Finding a crystal with a set formation energy among crystals of space group Pmm2

Among 11 crystals of space group Pmm2, we look for one with a formation energy of −1.03 eV/atom, within 0.10 eV/atom. The formation energy is calculated with PBEsol in CP2K for one candidate after another. Each candidate's mean atomic mass is already available. The table below collects these values.

```
candidate,mean atomic mass (u)
TaMoCN,75.7
KVTeO,58.4
TiSnPbC,96.4
Sr2ZrTiO6,41.0
Ca2ZrTiO6,31.5
CoPdAsP,67.8
TaNbCo5Ru,83.7
CaPbPBr,89.5
Ba2ZrTiO6,51.0
KVSeO,46.3
Al2In2SbAsP2,67.8
```

A useful guide comes from earlier results for crystals of space group Pmm2. Those with a higher mean atomic mass mostly have a higher formation energy, so we pick candidates with this in mind. The first candidate is Al2In2SbAsP2, and its formation energy comes out as −0.26 eV/atom. This is too high, so we turn to a crystal with a lower mean atomic mass: KVTeO, whose mean atomic mass is 58.4 u. It gives −1.10 eV/atom. This value is within the tolerance, so this crystal is the one we wanted.